# Which of the films that contain aluminium has the wanted ionisation energy

The task is to find, among 12 films that contain aluminium, one with an ionisation energy of 6.296 eV within 0.050 eV. Each candidate is calculated in turn with PBEsol+D3 in GPAW. The crystal structures were relaxed beforehand with another method, PBE.

The band gap of each candidate is known from earlier calculations:

```
candidate,crystal structure,film,band gap (eV)
AlIn2AsP2(11-20),P3m1,4.2 Å,1.9
AlGa3As2P2(010),Cm,6.0 Å,0.4
Al3Ga3Sb3As2P(10-10),P31m,12.5 Å,0.6
Al2PN(11-20),P3m1,7.0 Å,1.5
Al2O3(0001),R-3c,4.4 Å,3.4
Al5Ga5Sb4As6(11-20),–,"10 Å, Sb at the surface",0.3
GaAlN2(100),Pmn2_1,9.5 Å,2.3
Al5Ga5As6P4(11-20),–,"10 Å, P at the surface",0.8
AlGaInAs3(11-20),P3m1,4.2 Å,1.7
GaAlP2(100),P-4m2,13.6 Å,1.0
LiAlO2(001),P4_12_12,9.4 Å,3.8
GaAlAs2(11-20),–,"10 Å, As at the surface",0.8
```

For films that contain aluminium, earlier results suggest that a larger band gap mostly comes with a higher ionisation energy. The candidates are picked with this in mind. The search begins with Al3Ga3Sb3As2P(10-10), which gives 4.774 eV. Since the value is too low, the search moves to a larger band gap. The choice is LiAlO2(001) (3.8 eV), which gives 6.324 eV. This is the crystal that was looked for, so the search ends here.